## Setting the Fermi velocity of Zr (hcp) through the biaxial strain in the (0001) plane

The task is set for Zr (hcp). At which biaxial strain in the (0001) plane does its Fermi velocity come to 3.39 ×10⁵ m/s, within 0.01 ×10⁵ m/s? Calculations with r2SCAN in the unnamed plane-wave code are used to answer this. Only the settings -1, 0, +1 and +2 % are available for runs.

The first run is made at 0 %. It gives 3.44 ×10⁵ m/s. The value is too high. Which way to go cannot be told from one run. A second run at +1 % gives 3.47 ×10⁵ m/s. The last two runs are joined by a straight line. It meets the target at about -1.7 %. At -1 %, the nearest setting, 3.39 ×10⁵ m/s is found. With this, the tolerance is met after three runs. No further runs are made.